Using PBEsol in VASP, we calculate the maximum zone-centre phonon frequency without LO shift of 10 crystals of space group Pmm2 one at a time until one comes to 163.9 cm⁻¹, within 20.0 cm⁻¹.

The following table summarises what earlier calculations tell us about the bulk modulus of each candidate.

| candidate | bulk modulus (GPa) |
|---|---|
| HgSnTeSe | 39.0 |
| BaSrZr2O6 | 155.2 |
| GaBSbAs | 81.0 |
| Hg4TeSe3 | 48.6 |
| Cu3Ir | 210.7 |
| Al2In2Sb3As | 51.3 |
| GeSnTeSe | 42.5 |
| Al2In2Sb3P | 53.2 |
| MgGa2GeN4 | 164.7 |
| Ga2In2Bi3As | 42.6 |

For crystals of space group Pmm2, earlier results suggest that the maximum zone-centre phonon frequency without LO shift is mostly higher where the bulk modulus is higher. We let this guide the search.

1. For the first candidate, GaBSbAs, the calculation gives 560.5 cm⁻¹.
2. That is too high, so next comes a crystal with a lower bulk modulus: HgSnTeSe, whose bulk modulus is 39.0 GPa. It gives 121.8 cm⁻¹.
3. A linear estimate from the last two results places the target near a bulk modulus of 43.0 GPa. The closest remaining candidate is Ga2In2Bi3As, at 42.6 GPa, which gives 200.6 cm⁻¹.
4. To bring the result down, we choose GeSnTeSe, whose bulk modulus is lower at 42.5 GPa. The calculation gives 158.9 cm⁻¹.

Its value matches the target of 163.9 cm⁻¹ within the tolerance, so this is the crystal the search was meant to find.